Controlling the density of TlPt2S3 (P-3m1) through the biaxial strain in the (0001) plane

A search was made for the biaxial strain in the (0001) plane at which the density of TlPt2S3 (P-3m1) equals 8.188 g/cm³ to within 0.010 g/cm³, using SevenNet-l3i5 as implemented in SevenNet 0.13.0. Only the settings -1.5, -0.75, 0, +0.75 and +1.5 % can be examined, as the runs are restricted to these values.

The value obtained at 0 %, the starting point, is 8.249 g/cm³. It is known that stretching a crystal usually lowers its density. As the result so far was too high, the search continued with +0.75 %, yielding 8.192 g/cm³. This lies within the tolerance, and the search ended there.